Runs with SevenNet-l3i5 in SevenNet are used to find a crystal with a maximum zone-centre phonon frequency without LO shift of 666.31 cm⁻¹, within 20.00 cm⁻¹. There are 12 crystals of space group P4/mmm to choose from, and they are calculated one at a time. The mean atomic mass is known for all candidates. The table lists it.

```
candidate   mean atomic mass (u)
FeNi                        57.3
FePd                        81.1
Ba2SnPbSe6                 107.4
ZrCrN2                      42.8
FePt                       125.5
FeNiIr2                    124.7
Cs2HgPBr6                   97.7
Co2Cu                       60.5
BaTiAl2O6                   33.5
CaCuO2                      33.9
Cs2AgPBr6                   88.4
SrCaCu2O4                   39.8
```

Within crystals of space group P4/mmm, the maximum zone-centre phonon frequency without LO shift is mostly lower where the mean atomic mass is higher. This rule from earlier results directs the search. A first calculation for FePt yields a maximum zone-centre phonon frequency without LO shift of 213.26 cm⁻¹. This is below the target. The next crystal is Co2Cu, whose mean atomic mass of 60.5 u is lower. It gives 333.97 cm⁻¹. The value is below the target. The next candidate should have a lower mean atomic mass. BaTiAl2O6 has 33.5 u, and it gives 1014.07 cm⁻¹. The last two results define a straight line. It reaches the target at a mean atomic mass of about 47.3 u. ZrCrN2 is nearest among those left, at 42.8 u, and it gives 461.36 cm⁻¹. The straight line through the last two results points to a mean atomic mass of about 39.4 u. The next candidate is SrCaCu2O4, at 39.8 u. Its value is 526.98 cm⁻¹. Too low a value calls for a lower mean atomic mass. The next candidate is CaCuO2, at 33.9 u. The result is 562.22 cm⁻¹. The mean atomic mass of the wanted crystal is expected between 33.5 u and 33.9 u. This follows from the results so far and the rule used in the search. No untried candidate falls between these values. The search closes after six runs. The nearest result is that of CaCuO2, at 562.22 cm⁻¹.